# Share of Ti replaced by Zr as a control parameter for the mean nearest-neighbour distance of BaTiO3 (cubic perovskite)

Calculations with r2SCAN+D3(BJ)-ATM in the unnamed plane-wave code are used to find the share of Ti replaced by Zr at which the mean nearest-neighbour distance of BaTiO3 (cubic perovskite) is 2.271 Å, within 0.006 Å. The available runs are restricted to 0, 25, 50, 75 and 100 %, and no intermediate settings can be computed.

A first calculation at 0 % gives 2.158 Å. The search began at an extreme of the available settings. The value obtained there was too low, which leaves only settings on one side. Of these, 25 % is taken next and gives 2.160 Å.

The last step was in the correct direction but too small. A further step to 50 % yields 2.181 Å. The value moved towards the target but not far enough. Continuing in the same direction, the run at 100 % gives 2.272 Å. Since this is within the tolerance, the search terminates here, having required four runs.